Goal: the biaxial strain in the (001) plane at which the volume per atom of Zn2CdO3 (Cmc2_1) reaches 13.92 Å³, within 0.03 Å³. Calculations use PBE in VASP. The available settings are -2, -1, 0, +1 and +2 %. No others can be run.

At 0 %, the first calculation gives 13.79 Å³. Stretching a crystal usually gives it more volume. The value so far is too low. So +2 % is tried next. It gives 14.04 Å³. The last two points on a straight line give about +1.0 % for the target. The run goes to +1 %, the nearest option, and gives 13.92 Å³. This is within the tolerance. The search ends here.